Which of 15 crystals that contain magnesium has an elastic constant C11 of 104 GPa, within a tolerance of 10 GPa? To answer this, the elastic constant C11 of individual candidates is calculated in turn with PBEsol in VASP. The following table lists the formation energy of the candidates, taken from earlier calculations.

| candidate | structure | formation energy (eV/atom) |
|---|---|---|
| MgAl2O4 | spinel | -3.096 |
| MgZn4O5 | I-4m2 | -1.725 |
| MgZn3CdS5 | R3m | -0.871 |
| Mg3Zn2Se5 | I4/mmm | -0.905 |
| Mg3HgSe4 | P-43m | -0.954 |
| Mg2SnS3 | P-3m1 | -1.092 |
| Mg3Zn2CdSe6 | P3m1 | -0.903 |
| MgZnSe2 | P-4m2 | -0.929 |
| MgTiO3 | R3c | -3.057 |
| Na2MgF4 | I4/mmm | -3.057 |
| MgGa2O4 | spinel | -2.248 |
| Sr2MgSO6 | Fm-3m | -2.321 |
| Mg3As2 | P-3m1 | -0.606 |
| MgPtSb | half-Heusler | -0.705 |
| Mg6ZnO7 | I4/mmm | -2.620 |

As earlier results for crystals that contain magnesium show, those with a higher formation energy mostly have a lower elastic constant C11, and this relationship informs the order in which candidates are examined.

The calculation for MgPtSb, taken first, gives 148 GPa.

Since the result exceeds the target, the next candidate is chosen with a higher formation energy. This is Mg3As2, with a formation energy of -0.606 eV/atom, and its calculation yields 102 GPa.

As this value is within the tolerance of the target, the search is concluded, and this crystal is the one sought.